## Searching crystals that contain germanium for a target Young's modulus

The target is a Young's modulus of 77.1 GPa, with a tolerance of 2.0 GPa. We compute candidates from 12 crystals that contain germanium one after the other, using rVV10 in the unnamed plane-wave code. Earlier calculations give the volume per atom for every candidate, as the following table shows.

| candidate | volume per atom (Å³) |
|---|---|
| Cr2SiGeSe6 (R3) | 22.90 |
| Ge2Te (P2_1/m) | 29.21 |
| Ge4Te3Se (R-3m) | 28.98 |
| GeSe (NiAs type) | 24.16 |
| GePbC2 (P-6m2) | 19.00 |
| Cr2SiGeTe6 (R3) | 28.71 |
| GeSnO4 (Cmmm) | 11.27 |
| Pd2SiGeS6 (Cm) | 21.63 |
| Ge2Sb2Se5 (P-3m1) | 26.23 |
| Zn2SiGeSe6 (R3) | 23.09 |
| GeSnI4 (P2/m) | 39.27 |
| MgGe2Br6 (P-3m1) | 29.01 |

Among crystals that contain germanium, a larger volume per atom has mostly gone together with a lower Young's modulus in earlier results, and the search makes use of this.

The search opens with Ge2Sb2Se5. Its Young's modulus is 67.4 GPa. This is too low, so we take a crystal with a smaller volume per atom next: GeSe, whose volume per atom is 24.16 Å³. It gives 75.7 GPa. The result lies within the tolerance. We take this crystal as the answer and end the search.